Which of 10 crystals that contain iron has a formation energy of -2.59 eV/atom, within 0.10 eV/atom? Candidates are calculated one after another with PBE in Quantum ESPRESSO 7.5. For each candidate, the known mean atomic mass is given in the following table.

```
candidate           mean atomic mass (u)
FeRuSb2O6 (C2/m)                    49.6
La2FeCoO6 (P4/mmm)                  48.9
Fe3CoB2 (Fmm2)                      41.3
AlInFe2Co4 (R-3m)                   61.2
FeNiAuPt (Pmmm)                    126.6
Mn2FePd9 (P4/mmm)                   93.6
Fe2CoNi2 (Imm2)                     57.6
FeAu7 (Im-3m)                      179.3
La2CrFeO6 (P4/mmm)                  48.2
Cs2ZrFe3F12 (R-3m)                  41.8
```

In choosing among the candidates, use is made of the observation that, for crystals that contain iron, a higher mean atomic mass mostly goes with a higher formation energy. The search starts with La2FeCoO6, for which -2.29 eV/atom is obtained. Too high. A lower mean atomic mass is chosen next, that of Cs2ZrFe3F12 (41.8 u), which yields -2.65 eV/atom. The search among the crystals ends here, since this one fulfils the condition.